**Screening crystals of space group P6_3mc for a target isotopically pure lattice thermal conductivity at 300 K**

This page tracks a search through 12 crystals of space group P6_3mc for an isotopically pure lattice thermal conductivity at 300 K of 23.8 W/(m K) within 1.0 W/(m K), with each candidate calculated separately in VASP 6.6.1 at the PBEsol level.

We already have the mean atomic mass for all candidates, and it is listed here.

```
candidate  mean atomic mass (u)
ZnHgS2                       83
CdS                          72
LiMgSb                       51
LiZnSb                       65
MgS                          28
KSnSb                        93
KSnAs                        78
MgZnSe2                      62
RbSnAs                       93
ZnBeS2                       35
CaAlPO                       29
ZnS                          49
```

For crystals of space group P6_3mc, earlier results suggest that the mean atomic mass and the isotopically pure lattice thermal conductivity at 300 K mostly move in opposite directions, so those with a higher mean atomic mass tend to have a lower isotopically pure lattice thermal conductivity at 300 K. This guides the choice.

The first candidate is CdS, and its isotopically pure lattice thermal conductivity at 300 K comes out as 12.2 W/(m K). Because the result is too low, we choose LiMgSb next, whose mean atomic mass of 51 u is lower. Its value is 3.0 W/(m K). Contrary to the rule of thumb, LiMgSb takes us further from the target, which shows that the mean atomic mass alone does not decide the outcome. We carry on from here. Because the result is too low, we choose MgS next, whose mean atomic mass of 28 u is lower. Its value is 24.1 W/(m K). That matches the target of 23.8 W/(m K) closely enough, and this crystal is the one the search was after.